## Screening crystals of two elements for a target minimum direct gap

This search covers 10 crystals of two elements. The target is a minimum direct gap of 2.69 eV, with a tolerance of 0.07 eV, and I calculate the candidates singly with rVV10 in the unnamed code. For each candidate, the mean nearest-neighbour distance from earlier calculations is listed below.

```
candidate  structure  mean nearest-neighbour distance (Å)
GaS             R-3m                                 2.37
MoO3            Pnma                                 1.78
HfS2       CdI2 type                                 2.57
GeSe2          I-42d                                 2.42
FeBr3            R-3                                 2.48
PbBr2           R-3m                                 3.08
NiO2          P6_3mc                                 1.90
BN             P-6m2                                 1.45
PbTe            Cmcm                                 3.08
CS2             Pbcn                                 1.56
```

I used a trend from earlier results for crystals of two elements. Those with a larger mean nearest-neighbour distance mostly have a smaller minimum direct gap.

The first calculation, for BN, gives 4.43 eV.

Above target, so the next candidate is GaS, with a larger mean nearest-neighbour distance of 2.37 Å. It gives 1.02 eV.

From a linear estimate over the last two runs, the mean nearest-neighbour distance should be about 1.92 Å. The closest remaining candidate is NiO2 at 1.90 Å, which gives 0.97 eV.

For NiO2 the value moved the wrong way, contrary to what the rule of thumb suggests. So the mean nearest-neighbour distance does not decide everything, and I carry on. Since the result is too low, I moved to CS2, whose mean nearest-neighbour distance is smaller at 1.56 Å. The result is 2.64 eV.

This crystal is the one that matches the target of 2.69 eV, so the search is complete.